**Tuning the volume per atom of Al4In2P5N (Cm) through the strain along [100] under uniaxial stress**

To find the strain along [100] under uniaxial stress that gives Al4In2P5N (Cm) a volume per atom of 20.106 Å³ (within 0.010 Å³), I ran VASP with PBEsol at several settings. We can only run it at -0.75, 0, +0.75 and +1.5 %.

I began with a run at 0 %. It came out at 20.046 Å³. The value so far is too low. We know that stretching a crystal usually gives it more volume. So I tried +0.75 % next. It gives 20.113 Å³. So +0.75 % does it, with 20.113 Å³. In total I needed two runs. Interpolating between runs, exactly 20.106 Å³ would be reached at about +0.672 %.